The task is to find, among 11 crystals that contain lanthanum, a crystal with a maximum zone-centre phonon frequency without LO shift of 388.0 cm⁻¹, to within 40.0 cm⁻¹. Each candidate is calculated separately with r2SCAN in GPAW. Known values of the mean nearest-neighbour distance from earlier calculations are given for all candidates in the table below.

| candidate | structure | mean nearest-neighbour distance (Å) |
|---|---|---|
| LaAs | rock salt | 3.101 |
| LaGa6 | Pm-3m | 2.554 |
| LaSn3 | Cu3Au type | 3.393 |
| LaB2 | I4/mmm | 1.932 |
| LaCu2 | P6/mmm | 2.711 |
| LaMg | CsCl type | 3.451 |
| LaAl6 | Pm-3m | 2.679 |
| Cs2LiLaCl6 | Fm-3m | 2.844 |
| LaB6 | Pm-3m | 1.860 |
| LaS | rock salt | 2.944 |
| LaAg | CsCl type | 3.306 |

For crystals that contain lanthanum, earlier results link a larger mean nearest-neighbour distance to a lower maximum zone-centre phonon frequency without LO shift in most cases. The choice of candidates follows this rule. For LaB2, the first candidate, the calculation gives 1121.9 cm⁻¹. Since the value is above the target, the next choice is LaS, whose mean nearest-neighbour distance is larger at 2.944 Å. The result is 257.6 cm⁻¹. A straight line through the last two results puts the target at a mean nearest-neighbour distance of about 2.791 Å. Of those left, Cs2LiLaCl6 comes nearest (2.844 Å), and it gives 278.2 cm⁻¹. This is too low, so the next candidate has a smaller mean nearest-neighbour distance: LaCu2, with 2.711 Å. It gives 183.4 cm⁻¹. With LaCu2 the result got worse, contrary to the rule of thumb. This shows that the mean nearest-neighbour distance is only a rough guide. We continue. Since the value is below the target, the next choice is LaGa6, whose mean nearest-neighbour distance is smaller at 2.554 Å. The result is 405.7 cm⁻¹. The result matches the target of 388.0 cm⁻¹, so this is the crystal sought. The search ends after five runs.